# Picking one of the films with (11-20) faces by its net spin moment per atom

Using PBEsol in VASP, the net spin moment per atom of 12 films with (11-20) faces is calculated one at a time until one comes to 0.7 μB, within 0.1 μB.

We already have the mean nearest-neighbour distance of each candidate from earlier calculations. I have listed them here:

\begin{tabular}{lrrr}
\hline
candidate & crystal structure & film & mean nearest-neighbour distance (Å) \\
\hline
TiSbO3(11-20) & R3m & 8.5 Å & 1.9159 \\
FeCoNi(11-20) & P3m1 & 4.9 Å & 2.3683 \\
Ni(11-20) & hcp & 3.7 Å & 2.3037 \\
FeNi(11-20) & R-3m & 8.7 Å & 2.4064 \\
MnFeTe2(11-20) & P-3m1 & 4.1 Å & 2.5900 \\
MnNiTe2(11-20) & R-3m & 5.7 Å & 2.5710 \\
CoNiPt(11-20) & P3m1 & 6.6 Å & 2.3973 \\
NiCu(11-20) & WC type & 7.4 Å & 2.3842 \\
MnCrTe2(11-20) & P-3m1 & 6.1 Å & 2.6621 \\
CrSb(11-20) & NiAs type & 5.9 Å & 2.6597 \\
NiCu3(11-20) & R-3m & 5.0 Å & 2.4050 \\
MnSiSb2(11-20) & P3m1 & 8.1 Å & 2.5395 \\
\hline
\end{tabular}

For films with (11-20) faces, earlier results suggest that the mean nearest-neighbour distance and the net spin moment per atom mostly rise together: a larger mean nearest-neighbour distance tends to mean a larger net spin moment per atom. I chose the candidates with this in mind. I started with FeNi(11-20), which gave 1.7 μB. Too high, so the search moved to a smaller mean nearest-neighbour distance. The next candidate, TiSbO3(11-20) with 1.9159 Å, gave 0.2 μB. Since the result is below the target, I moved to a larger mean nearest-neighbour distance and took Ni(11-20) (2.3037 Å), which gave 0.7 μB. Since that is close enough to 0.7 μB, this crystal is the one the search was meant to find, and the search ends after three runs.